**Tuning the mean nearest-neighbour distance of TaNb3As2P2 (C2) by biaxial strain in the (001) plane**

At which biaxial strain in the (001) plane does the mean nearest-neighbour distance of TaNb3As2P2 (C2) reach 2.5506 Å, within 0.0005 Å? We answer this with calculations using PBEsol in VASP 6.6.1. For this question, the set of allowed settings is fixed: 0, +1.5, +3 and +4.5 %.

We start at +4.5 %. The result is 2.5515 Å. The next run uses +3 % and gives 2.5503 Å. This choice follows from two facts: the value so far is too high, and stretching a crystal usually moves its atoms apart. No further runs are needed, because this value is within the tolerance. In total, the search took two runs.